Which of these 12 crystals that contain iridium comes to a transverse speed of sound of 3.067 km/s within 0.060 km/s? Candidates are taken one at a time, with MACE-MPA-0 calculations in MACE.

The table below gives the volume per atom of every candidate, taken from earlier calculations.

| candidate | volume per atom (Å³) |
|---|---|
| Co5NiIr2 (C2/m) | 12.1 |
| PtIrMo6 (Pm-3) | 15.5 |
| TiIrAs (half-Heusler) | 17.7 |
| La2AgIrSb2 (R3m) | 27.9 |
| CoIrSi2 (Pmc2_1) | 13.0 |
| Al3CoIr2 (P-3m1) | 13.1 |
| Nb2CoIr (P4/mmm) | 15.3 |
| Co2RhIr (R-3m) | 13.0 |
| Ti2Co5Ir (Amm2) | 12.3 |
| Nb2Co5Ir (Amm2) | 12.7 |
| LaIrPb2O6 (R-3) | 15.5 |
| Ga3In5Ir4 (P-43m) | 20.4 |

Among crystals that contain iridium, a larger volume per atom has mostly gone with a lower transverse speed of sound in earlier results. The search uses this as a guide.

We begin with Nb2CoIr. Its transverse speed of sound is calculated as 2.404 km/s. The value falls short, so we pick Co5NiIr2, with a smaller volume per atom of 12.1 Å³. Result: 3.195 km/s. On a straight line through the last two results, the target would lie at a volume per atom of roughly 12.6 Å³. Among the remaining candidates Nb2Co5Ir comes closest, with 12.7 Å³. It gives 3.079 km/s. Nb2Co5Ir gives 3.079 km/s, close enough to 3.067 km/s. Search closed after three runs.